At which share of Ge replaced by C does the lattice parameter a of SiGe (zinc blende) reach 5.519 Å, within 0.008 Å? I answer this with PET-OMat-S calculations in UPET 0.3.1. Runs were possible only at 0, 3.7, 6.25 and 12.5 %, so the answer is limited to these settings.

The run at 12.5 % comes first and gives 5.446 Å.

The first run uses the setting at one end of the range and gives a value that is too low. Only settings on one side remain, so 3.7 % comes next. It gives 5.553 Å.

A straight line through the last two runs reaches the target at about 6.5 %. The nearest available setting is 6.25 %, which gives 5.515 Å.

It meets the target of 5.519 Å within the tolerance, so I made no further runs.